Selection of a crystal from films that contain indium by its surface energy

We screen 9 films that contain indium for a surface energy of 1.532 J/m², allowing 0.050 J/m², with sequential PBE calculations in VASP 6.6.1.

The following table collects the mean nearest-neighbour distance of each candidate as obtained in earlier calculations.

| candidate | crystal structure | film | mean nearest-neighbour distance (Å) |
|---|---|---|---|
| NaIn(110) | CsCl type | 8.0 Å | 3.2229 |
| AlInPt(110) | half-Heusler | 6.6 Å | 2.6315 |
| Al2GaInN4(11-20) | P3m1 | 4.9 Å | 1.8906 |
| AlIn5N6(10-10) | P31m | 15.8 Å | 2.0493 |
| Ga2InN3(010) | Cm | 5.0 Å | 1.9374 |
| InN(001) | rock salt | 9.4 Å | 2.3319 |
| InSb(110) | zinc blende | 14.1 Å | 2.8608 |
| InAg(11-20) | WC type | 8.1 Å | 2.8779 |
| InCuSeS(11-20) | P3m1 | 8.0 Å | 2.3917 |

The choice of candidates follows a trend seen in earlier results for films that contain indium. In these, a larger mean nearest-neighbour distance usually comes with a lower surface energy. We start with NaIn(110) and obtain a surface energy of 0.357 J/m². The result lies below the target, which points to InN(001) with its smaller mean nearest-neighbour distance of 2.3319 Å. It yields 0.740 J/m². The value falls short of the target. We therefore choose Al2GaInN4(11-20), whose mean nearest-neighbour distance is smaller at 1.8906 Å, and obtain 1.641 J/m². A linear estimate from the last two results places the target near a mean nearest-neighbour distance of 1.9440 Å. The nearest remaining candidate, Ga2InN3(010) with 1.9374 Å, yields 1.500 J/m². This crystal fulfils the criterion, which concludes the search.